## Strain along the line at right angles to a shortest lattice vector under uniaxial stress and the mean nearest-neighbour distance of W3MoTe2Se6 (single layer)

For W3MoTe2Se6 (single layer), the strain along the line at right angles to a shortest lattice vector under uniaxial stress is sought that gives a mean nearest-neighbour distance of 2.540 Å to within 0.001 Å. Each setting is evaluated with Stillinger-Weber in LAMMPS 22 Jul 2025. Calculations are available only at -1, 0, +1 and +2 %, so the question can be answered only for these settings.

At +1 %, the initial calculation yields 2.551 Å. It is known that stretching a crystal usually moves its atoms apart. With the current value too high, the search therefore continues at 0 %, where the result is 2.546 Å. A straight line through the last two runs reaches the target at about -1.2 %. The nearest available setting is -1 %, which gives 2.540 Å. Since the target of 2.540 Å is met within the tolerance, the search stops here.